The aim is to find, among 10 crystals that contain silicon, one with an effective hole mass of 1.34 mₑ, within 0.08 mₑ. Candidates are calculated one after the other with PBE in GPAW. The table lists the minimum direct gap of every candidate, taken from earlier calculations.

| candidate | structure | minimum direct gap (eV) |
|---|---|---|
| TaInSi2O8 | I-4m2 | 3.85 |
| Si11Ge | Pmm2 | 0.70 |
| Hf2SiN4 | I-42d | 1.74 |
| Zr3Hf3Si2O16 | C2 | 4.15 |
| Si2Ge | I-4m2 | 0.62 |
| Y3Si6N11 | P4bm | 3.09 |
| Si3As4 | P-43m | 0.56 |
| Si2SnC3 | I-4m2 | 1.73 |
| Si4GePbN8 | F-43m | 1.84 |
| Si3Ge | P3 | 0.66 |

The choice of the next candidate follows a trend from earlier results for crystals that contain silicon: where the minimum direct gap is larger, the effective hole mass is mostly larger as well.

Run 1: Si3As4, with an effective hole mass of 0.33 mₑ.

Since the value is below the target, the search moves to a larger minimum direct gap. Si4GePbN8, at 1.84 eV, yields 0.83 mₑ.

A straight line through the last two results puts the target at a minimum direct gap of about 3.15 eV. Of the remaining candidates, Y3Si6N11 comes nearest (3.09 eV) and gives 1.61 mₑ.

Outcome: no crystal found. Taken together, the results and the search rule put the expected minimum direct gap between 1.84 eV and 3.09 eV. None of the candidates not yet computed falls in this interval. Closest value obtained: 1.61 mₑ, for Y3Si6N11.